Among 11 crystals that contain boron, we are looking for a band gap of 0.81 eV, within 0.08 eV, calculating one candidate after another with LDA in SIESTA 5.4.2.

From previous calculations we know the mean nearest-neighbour distance for every candidate. Here they are:

```
candidate       mean nearest-neighbour distance (Å)
BS (P-3m1)                                    1.826
B2CS (R3m)                                    1.685
Al3B5As8 (Pm)                                 2.069
B2AsP (P-4m2)                                 1.993
YRh3B (Pm-3m)                                 2.233
InBAs2 (R3)                                   2.161
InB4Sb5 (Cm)                                  2.319
B3BiAs2 (P3m1)                                2.100
Al3GaB2N6 (Cm)                                1.639
B2AsN (R3m)                                   1.707
AlB4N5 (Cm)                                   1.466
```

Previous calculations on crystals that contain boron show a pattern: where the mean nearest-neighbour distance is larger, the band gap is mostly smaller. This steers our choice.

First up is AlB4N5, with a band gap of 1.76 eV. That is too high, so we moved to a crystal with a larger mean nearest-neighbour distance: B2AsN, at 1.707 Å. It gives 0.00 eV. Going by a linear estimate from the last two results, the target lies at a mean nearest-neighbour distance of about 1.596 Å. The best match left is Al3GaB2N6 at 1.639 Å, giving 2.05 eV. A linear estimate from the last two results points to a mean nearest-neighbour distance near 1.680 Å. The nearest remaining candidate is B2CS (1.685 Å), which gives 0.83 eV. That matches the target of 0.81 eV, so this crystal is our answer and the search is done.